This search goes through 13 crystals of three elements, one at a time, until one shows a reflectance at 589 nm of 8.0 % within 0.7 %. Method: TASK in VASP. Relaxation was done separately, with HSE06, ahead of these calculations.

The candidates, with minimum direct gap as known from earlier calculations:

| candidate | structure | minimum direct gap (eV) |
|---|---|---|
| MgSiO3 | R-3 | 8.98 |
| Mg5HgO6 | P-6m2 | 0.69 |
| SiC2N4 | Pn-3m | 5.59 |
| Mg3BN3 | P4/mmm | 1.75 |
| MgSiAs2 | I-42d | 2.13 |
| Mg5ZnO6 | P-6m2 | 4.65 |
| CaAg2S2 | P-3m1 | 1.98 |
| Ca2GeO4 | I4/mmm | 5.54 |
| PbTiO3 | P4mm | 4.03 |
| MgSiO3 | Cmcm | 7.61 |
| Ba2SnO4 | I4/mmm | 4.65 |
| CuBSe2 | I-42d | 2.11 |
| Mg5CdO6 | P-6m2 | 3.25 |

The choice follows earlier results for crystals of three elements: those with a larger minimum direct gap mostly have a lower reflectance at 589 nm.

A first calculation for Ba2SnO4 gives 9.3 %. That is too high, so the next candidate should have a larger minimum direct gap: Ca2GeO4, with 5.54 eV, which gives 8.1 %. Found after two runs: this crystal is within the tolerance of the target value.